The band gap of SnO2 (rutile) as a function of biaxial strain in the (100) plane

Calculations with LDA, performed in SIESTA, are used to determine the biaxial strain in the (100) plane at which the band gap of SnO2 (rutile) equals 0.92 eV to within 0.03 eV. Calculations are available only at the following settings: -2.25, -1.5, -0.75 and 0 %.

The first run, at 0 %, gives 0.60 eV. The initial calculation was made at an extreme setting and produced a value below the target. This leaves only settings on one side, and the search proceeds to −1.5 %, for which the result is 0.91 eV. With this result inside the tolerance, the search is complete after two runs.